Data on Nb4As3P (C2): volume per atom versus biaxial strain in the (010) plane

This section follows a search for the biaxial strain in the (010) plane that brings the volume per atom of Nb4As3P (C2) to 16.59 Å³, with a tolerance of 0.03 Å³, based on PBEsol runs in GPAW 26.7.0. Runs are available at -1.6, -0.8, 0, +0.8 and +1.6 % and at no other settings, which means the setting in question can only be one of these.

The first run, at +1.6 %, gives 17.02 Å³. It is known that stretching a crystal usually gives it more volume. With the current value too high, this pointed the search toward 0 %, and the run there gave 16.73 Å³.

A linear estimate from the last two results places the target near -0.77 %. The closest setting available is -0.8 %, where the value is 16.59 Å³. Since the value is within the tolerance, the search ends at this run, having used three runs in total.

Taken together, the runs described above are summarized below in the order of their execution.

```
strain (%)	volume per atom (Å³)
1.6	17.02
0	16.73
-0.8	16.59
```